## Which strain along [100] under uniaxial stress gives AlIn3Sb2P2 (Amm2) the wanted volume per atom

The goal is the strain along [100] under uniaxial stress that brings the volume per atom of AlIn3Sb2P2 (Amm2) to 28.619 Å³, with a tolerance of 0.020 Å³. The runs use PBEsol in VASP 6.6.1. Our setup supports runs at -2, -1, 0, +1 and +2 % only.

The search begins at 0 %, with a result of 28.361 Å³. The value so far is too low. Since stretching a crystal usually gives it more volume, the search moves to +2 %, which gives 28.613 Å³. This value falls within the tolerance, and the search concludes.